At what biaxial strain in the (111) plane does the volume per atom of TiPtGe (half-Heusler) reach 17.804 Å³, within 0.020 Å³? We answer this with PBE calculations in CP2K. Keep the available settings in mind. They are -1, -0.5, 0, +0.5 and +1 %, and nothing in between.

The first run, at 0 %, gives 17.982 Å³. With the value too high, we look to what we know: stretching a crystal usually gives it more volume. This points to -0.5 %, which gives 17.872 Å³. From the last two runs, a linear estimate puts the target at about -0.81 %. We take -1 %, the closest available. It gives 17.763 Å³. So no setting hits the target. The target, 17.804 Å³, falls between the results for -1 % and -0.5 %, two neighbouring settings, but both miss by more than the tolerance. The best we have is -1 %, which gives 17.763 Å³. A straight line between the two results would reach the target near -0.81 %.